For In8Te2Se3S3 (P3m1), we want a formation energy of −0.61 eV/atom (within 0.01 eV/atom) and ask which share of In replaced by Al gives it. Calculations with PBE+D3(BJ) in VASP were used to find out. Our choice was restricted to the settings we could actually run, which were 0, 12.5, 50, 75 and 100 %.

We started at 75 % and got −0.54 eV/atom. This is higher than we want, and we need a second point to see which way to go. At 12.5 % we get −0.45 eV/atom. That step made things worse, so we turned around and ran 100 %, which gives −0.61 eV/atom. The result at 100 %, −0.61 eV/atom, is within the tolerance, so 100 % is our answer. The search took three runs.